Target volume per atom of Si3Ge7 (R3m) via control of biaxial strain in the (0001) plane

The question is at which biaxial strain in the (0001) plane the volume per atom of Si3Ge7 (R3m) equals 22.3 Å³, to within 0.1 Å³. It is answered by Tersoff calculations carried out in LAMMPS. Runs are available only at the following settings: -3, -1.5, 0, +1.5 and +3 %.

At 0 %, the calculated value is 21.8 Å³. The current result is too low. It is known that stretching a crystal usually gives it more volume. Accordingly, +1.5 % is chosen next. Result: 22.3 Å³. This meets the target within the tolerance, which concludes the search.